To find the biaxial strain in the (0001) plane that gives FeCo3S8 (R-3) a volume per atom of 13.49 Å³ within 0.04 Å³, I ran a series of PBE calculations with Quantum ESPRESSO 7.5. Only a fixed set of settings could be run, namely -2, -1, 0, +1 and +2 %.

The starting point was 0 %, where the value came out as 13.68 Å³.

It is known that stretching a crystal usually gives it more volume. Because the current value was too high, this pointed to -2 % as the next setting, and the run there gave 13.33 Å³.

A straight line through the last two runs reaches the target at about -1.1 %. The nearest available setting is -1 %, and it gave 13.50 Å³.

The run at -1 % gave 13.50 Å³, which meets the target of 13.49 Å³.